This page records a search among 14 crystals of space group P-6m2 that contain selenium for a shear modulus of 26.3 GPa (tolerance 0.6 GPa). Each candidate was calculated individually with MACE-MPA-0+D3(BJ) as implemented in MACE 0.3.16. The table below gives, for each candidate, the volume per atom obtained in earlier calculations.

| candidate | volume per atom (Å³) |
|---|---|
| Y4As2Se3 | 27.0 |
| MoTeSe | 22.3 |
| AlGaIn2Se6 | 24.4 |
| Ga2TeSe | 27.0 |
| InSe | 30.2 |
| Lu2GaInSe6 | 26.3 |
| GaInSe2 | 27.0 |
| GaInTeSe | 29.6 |
| WMoSe4 | 20.5 |
| Ga2SeS | 23.5 |
| Y2GaInSe6 | 27.2 |
| GaInSeS | 26.0 |
| Al2TeSe | 27.3 |
| In2SeS | 28.7 |

For crystals of space group P-6m2 that contain selenium, earlier results indicate that the shear modulus is mostly lower where the volume per atom is larger. The choice of candidates follows this tendency.

The value obtained for In2SeS, the starting candidate, is 19.9 GPa. To raise the result, a candidate with a smaller volume per atom is needed. GaInSeS, at 26.0 Å³, gives 15.7 GPa. The result for GaInSeS does not follow the expected trend and moves away from the target. The volume per atom is therefore only a partial guide, and further candidates are considered. As the result falls short of the target, the search moves to a smaller volume per atom. The next candidate, MoTeSe (22.3 Å³), yields 26.4 GPa. With 26.4 GPa, MoTeSe reaches the target of 26.3 GPa after three runs.